The question was at which pressure the volume per atom of KEuHfWO6 (F-43m) reaches 12.616 Å³, within 0.020 Å³. We answered it with PBEsol calculations in the unnamed plane-wave code. Calculations could be set up at 0, 1.5, 3, 4.5 and 6 GPa and at no other settings.

The search began at 1.5 GPa. The result was 12.806 Å³.

Because pressure lowers the volume per atom and the last result was too high, the next setting followed directly: 3 GPa. Its run gave 12.711 Å³.

A straight line through the last two runs reached the target at about 4.5 GPa. The nearest available setting was 4.5 GPa, which gave 12.620 Å³.

This was close enough to 12.616 Å³, which ended the search after three runs.